A crystal with the target mean nearest-neighbour distance among crystals of four elements

Among 9 crystals of four elements, I searched for one with a mean nearest-neighbour distance of 2.015 Å, to within 0.030 Å, calculating candidates one by one with MACE-MPA-0+D3(BJ) in MACE.

The mean atomic mass is already known for every candidate and is listed below.

```
candidate            mean atomic mass (u)
ZrSnPb2O6 (P4mm)                       72
Al4As2PN (I-4)                         38
Al2GaIn9Se12 (P31m)                    88
Sc6TaNbO14 (C2)                        35
MgZnCd2O4 (Cm)                         47
BaLi2Ta2O7 (I4/mmm)                    52
CaMgPI (R3m)                           56
In3BiTe5Se (Cm)                       127
MgBeCd2Te4 (Cm)                        96
```

Earlier results for crystals of four elements show that those with a higher mean atomic mass mostly have a larger mean nearest-neighbour distance. I use this to guide the choice. My first calculation is for Al4As2PN. The result is 2.122 Å. The result is too high. Next is Sc6TaNbO14, whose mean atomic mass is lower at 35 u, and it gives 2.027 Å. So this is the one, found after two runs.